**Adjustment of pressure to a target band gap in Zn4SiGeSn2O12 (R3)**

For Zn4SiGeSn2O12 (R3), the pressure is sought at which the band gap equals 1.70 eV within a tolerance of 0.02 eV. The calculations use PBE in VASP 6.6.1. At settings other than 0, 2.5, 5 and 10 GPa, no runs could be done.

The calculation at 0 GPa serves as a starting point and gives 1.46 eV. Since the search began at an end of the range and the result there is too low, only one side of the range is left to examine. The calculation at 5 GPa gives 1.69 eV. This result is close enough to the target of 1.70 eV, so the search stops here, after two runs in total.